Tuning of the mean nearest-neighbour distance of AlP (zinc blende) by biaxial strain in the (001) plane

For AlP (zinc blende), the biaxial strain in the (001) plane giving a mean nearest-neighbour distance of 2.379 Å within 0.001 Å is located with PBEsol calculations in GPAW. Only -1, 0, +1 and +2 % are supported as settings for new runs.

The calculation at 0 % yields 2.371 Å.

It is known that stretching a crystal usually moves its atoms apart. With the current value too low, +1 % was therefore chosen next, and 2.379 Å was obtained. This result lies within the tolerance of the target value, so no further runs were made.